The search covers 8 crystals of space group F-43m. The target is a degree of spin polarisation near the Fermi level of 93.58 % with a tolerance of 3.00 %, and each candidate is calculated singly with PBE in VASP 6.6.1.

Previous calculations have determined the mean nearest-neighbour distance of all candidates. The table gives these results.

```
candidate	mean nearest-neighbour distance (Å)
SrCaHfRuO6	2.157
MnGaCuPt	2.643
CoRe2Si	2.591
CoNi2Pd	2.520
ZrNbFe4	2.580
SrCaTiFeO6	2.054
Nb2AlCo	2.723
AlCoAgRu	2.637
```

Among crystals of space group F-43m, a larger mean nearest-neighbour distance mostly goes with a smaller value of the degree of spin polarisation near the Fermi level, according to earlier results. The search uses this relation.

1. The first candidate is Nb2AlCo. Its degree of spin polarisation near the Fermi level comes out as 40.40 %.
2. Since the result is too low, a candidate with a smaller mean nearest-neighbour distance is chosen. SrCaHfRuO6 has a mean nearest-neighbour distance of 2.157 Å and gives 93.63 %.

The candidate SrCaHfRuO6 gives 93.63 % and so meets the target of 93.58 %. In all, two runs were made.